**Search among crystals of space group R-3m for a given bulk modulus**

Target: a bulk modulus of 56.6 GPa, within 5.0 GPa, among 11 crystals of space group R-3m. Each candidate is calculated separately with LDA in CP2K.

Table: volume per atom of the candidates, from earlier calculations.

| candidate | volume per atom (Å³) |
|---|---|
| GaInSb2 | 24.82 |
| Cd2TeS | 22.97 |
| CdPbSe2 | 24.44 |
| P | 15.00 |
| GeBi2I2 | 32.51 |
| Ca3ZnO4 | 12.14 |
| CoNiGe4 | 14.36 |
| GeBi2Te2Se2 | 27.20 |
| InAlN2 | 10.24 |
| MnBi2Te2Se2 | 27.23 |
| MgZnO2 | 9.37 |

The selection uses a trend seen in earlier results for crystals of space group R-3m: a larger volume per atom mostly comes with a lower bulk modulus.

CdPbSe2 is taken first. Result: 67.3 GPa.

This is too high, so a crystal with a larger volume per atom is next: GaInSb2, with a volume per atom of 24.82 Å³. It gives 63.4 GPa.

The result is too high. GeBi2Te2Se2, with a larger volume per atom of 27.20 Å³, follows and gives 54.1 GPa.

This is within the tolerance of the target, so this crystal is the one sought.